The question is at which biaxial strain in the (0001) plane the band gap of CaH2O2 (P-3m1) reaches 4.798 eV, within 0.020 eV. I answered it with r2SCAN+D4 calculations in VASP. Runs are restricted to the following settings: 0, +1.5, +3 and +4.5 %.

The first run is at 0 % and gives 4.933 eV.

The first result, taken at the outermost setting, exceeded the target. The search can only move one way from there, so +1.5 % followed, giving 4.803 eV.

That result is within the tolerance of the target, which ends the search.